# Search among crystals that contain antimony for a given effective electron mass

Among 13 crystals that contain antimony, one with an effective electron mass of 0.581 mₑ, within 0.020 mₑ, is sought. The effective electron mass is obtained with r2SCAN in VASP, one candidate per run.

Earlier calculations provide the minimum direct gap of all candidates. They are collected in the table below.

\begin{tabular}{lrr}
\hline
candidate & structure & minimum direct gap (eV) \\
\hline
AlGaSbAs & I2\_12\_12\_1 & 1.1 \\
ZrCoSb & half-Heusler & 1.9 \\
LiSbSe2 & R-3m & 0.9 \\
K3Sb & Fm-3m & 1.3 \\
AlCdSbSe & R3m & 0.9 \\
Rb2Mg2SbP & P4mm & 1.6 \\
Al2InSb2As & Cm & 1.0 \\
CsLi2Sb & Heusler & 1.5 \\
Al5Sb3Te3 & Pmm2 & 1.3 \\
BaMg2Sb2 & P-3m1 & 1.9 \\
Al2GaSb3 & Imm2 & 1.3 \\
CsSbI4 & Cmmm & 1.7 \\
AlGa3Sb3P & Pmm2 & 0.5 \\
\hline
\end{tabular}

In earlier results for crystals that contain antimony, the minimum direct gap and the effective electron mass mostly rise together: a larger minimum direct gap comes with a larger effective electron mass. This is used to select candidates.

For the first candidate, Al5Sb3Te3, the effective electron mass comes out as 0.214 mₑ. To bring the value up, CsSbI4 is calculated next, with a larger minimum direct gap of 1.7 eV. It yields 0.592 mₑ. This is within the tolerance. The search ends after two runs with this crystal.